**Which of the crystals of space group Pnma has the wanted formation energy**

A formation energy of −0.944 eV/atom, to within 0.100 eV/atom, is wanted from among 13 crystals of space group Pnma. The formation energy is worked out in SevenNet with SevenNet-l3i5, one crystal at a time. Known in advance for every candidate is its mean atomic mass, given here.

```
candidate  mean atomic mass (u)
SrZrO3                     45.4
InBiO3                     74.4
MnB                        32.9
CaF2                       26.0
ZrSi                       59.7
CuAsTe                     88.7
PbSO3                      57.5
YNi                        73.8
PdSi                       67.3
HfTeO5                     55.2
LiTaGeO5                   42.6
PdGe                       89.5
MnAs                       64.9
```

For crystals of space group Pnma, earlier results link a higher mean atomic mass with a higher formation energy in most cases. That trend steers the choice of candidate. The search starts with PdSi, whose formation energy comes out at −0.542 eV/atom. That is too high, so next comes a crystal with a lower mean atomic mass: ZrSi, at 59.7 u. It gives −0.934 eV/atom. The crystal matches the target of −0.944 eV/atom, so no further crystals need checking.